At which biaxial strain in the (001) plane does the volume per atom of SrTiO3 (P4mm) reach 12.056 Å³, within 0.020 Å³? We answer this with PBEsol calculations in the unnamed code. The available settings are -0.8, 0, +0.8 and +1.6 %. No other settings can be run.

We start at 0 %. The result is 11.803 Å³.

The value so far is too low. Since stretching a crystal usually gives it more volume, the next setting is +0.8 %. It gives 11.914 Å³.

A linear estimate from the last two runs points to about +1.82 %. We run the nearest setting, +1.6 %, and get 12.042 Å³.

The value is close enough. The search ends after three runs.